The workflow calculates the band gap of 11 crystals of space group Cm, one at a time. It stops when a result lies within 0.040 eV of 1.135 eV. The calculations use rVV10 in VASP 6.6.1. The crystal structures were relaxed beforehand with PBEsol. The mean atomic mass of every candidate is already known and is listed below.

```
candidate   mean atomic mass (u)
SiGe                        50.4
AlGaSbAs                    73.3
In6SbAsP4                   84.1
Al6SbAsP4                   40.2
ZnCdHg4S6                   97.7
SiGeSn                      73.1
ZnCdHg4Te6                 145.5
AlGaIn4P6                   61.8
Cs3Rb5O4                    74.2
Ga6SbAsP4                   61.6
AlBSbAs                     58.6
```

For crystals of space group Cm, earlier results show a trend. Where the mean atomic mass is higher, the band gap is mostly smaller. The choice of candidates follows this trend. The search starts with ZnCdHg4Te6. The result is 0.000 eV. Since the value is too low, the next crystal needs a lower mean atomic mass. SiGeSn has a mean atomic mass of 73.1 u. Its calculated value is 0.000 eV. The target is higher than this result. The next choice is Al6SbAsP4, whose mean atomic mass is lower, at 40.2 u. It gives 1.145 eV. This crystal is the one that was looked for. The search ends here.